# Finding a crystal with a chosen maximum zone-centre phonon frequency without LO shift among crystals that contain phosphorus

The task is to find, among 11 crystals that contain phosphorus, a crystal whose maximum zone-centre phonon frequency without LO shift is 692 cm⁻¹ within 20 cm⁻¹. The calculations use MACE-MPA-0 in MACE. They are done one candidate at a time.

The following table lists the volume per atom of the candidates. All values come from earlier calculations.

```
candidate,volume per atom (Å³)
Sc2PI3 (P4/mmm),30.4
GaIn4As2P3 (R3m),26.8
Li4Co3MoP4 (Amm2),14.1
Al3BAs2P2 (Pmm2),19.7
In2AsP (I-42d),28.0
Y2Sc2AlInP6 (P2/m),20.4
ZrZn4Sb2P2 (P4/mmm),22.3
Al3GaPN3 (P3m1),12.8
TaNb3P4 (C2/m),16.3
ZrHfCuP (P2_1/m),16.7
Na3PH6O7 (R3),9.6
```

Earlier results on crystals that contain phosphorus help here. Where the volume per atom is larger, the maximum zone-centre phonon frequency without LO shift is mostly lower. The next candidate is chosen on this basis.

We calculate Li4Co3MoP4 first. Its maximum zone-centre phonon frequency without LO shift is 405 cm⁻¹.

We are below the target. We pick a crystal with a smaller volume per atom. That is Al3GaPN3, with 12.8 Å³, and it gives 695 cm⁻¹.

Al3GaPN3 gives 695 cm⁻¹, close enough to 692 cm⁻¹. We stop here, after two runs.